The aim is to find the share of P replaced by As that gives InP (zinc blende) a mean nearest-neighbour distance of 2.54 Å, within 0.01 Å. This is worked out with a series of calculations using PBEsol+D3 in SIESTA. The possible settings are 0, 25, 50, 75 and 100 %. Runs at other values are not an option.

We start at 25 % and get 2.56 Å. It is too high so far, but one run alone cannot tell us which way to move. A second run at 50 % gives 2.57 Å. Since the value drifted further from the target, we switch to the other side, at 0 %, and get 2.54 Å. This meets the target of 2.54 Å within the tolerance, so no further runs are needed. In all, the search took three runs.